### Selecting from crystals of space group P-4m2 that contain carbon by mean nearest-neighbour distance

The task: find one of 9 crystals of space group P-4m2 that contain carbon whose mean nearest-neighbour distance is 2.4080 Å, within 0.0200 Å. We calculate candidates one by one with r2SCAN in VASP 6.6.1.

The table gives the known mean atomic mass of each candidate.

| candidate | mean atomic mass (u) |
|---|---|
| Si4GeC3 | 27.63 |
| GePb2C | 124.76 |
| SiC3 | 16.03 |
| Ca3Zr3In2C2 | 64.76 |
| HfSiC2 | 57.65 |
| Ca3Hf3Cd2C2 | 90.45 |
| Al2TeC | 48.39 |
| ScInCdC2 | 59.24 |
| Na3Zr3In2C2 | 59.63 |

The choice follows a trend from earlier results for crystals of space group P-4m2 that contain carbon: a higher mean atomic mass mostly comes with a larger mean nearest-neighbour distance. First we calculate Na3Zr3In2C2. We get 2.4747 Å. The result lies above the target. The next candidate needs a lower mean atomic mass. We take Al2TeC (48.39 u) and get 2.1865 Å. A straight line through the two latest results points to a mean atomic mass near 57.03 u. The remaining candidate closest to this is HfSiC2 (57.65 u). The calculation yields 1.9961 Å. Here the guide does not hold. HfSiC2 moves away from the target, so the mean atomic mass is not the whole story. We go on. We need a higher value, so we move to a higher mean atomic mass. ScInCdC2 has 59.24 u and gives 2.3950 Å. So this crystal is the one we want. The search ends.